For NiSi2 (fluorite), we look for the pressure giving a maximum zone-centre phonon frequency without LO shift of 363.0 cm⁻¹, accepting results within 1.0 cm⁻¹. The calculations use r2SCAN in the unnamed code. Runs are possible at 0, 2, 4, 6 and 8 GPa and at no other setting.

The search begins with a run at 0 GPa. The result is 334.0 cm⁻¹.

With the first run at the limit of the range giving too low a value, the remaining settings all lie on one side of it. Of these, 2 GPa is taken next. The result is 341.9 cm⁻¹.

The last two runs, joined by a straight line, point to about 7.3 GPa. Running at the nearest available setting, 8 GPa, gives 363.1 cm⁻¹.

As this falls within the tolerance, the search is complete after three runs.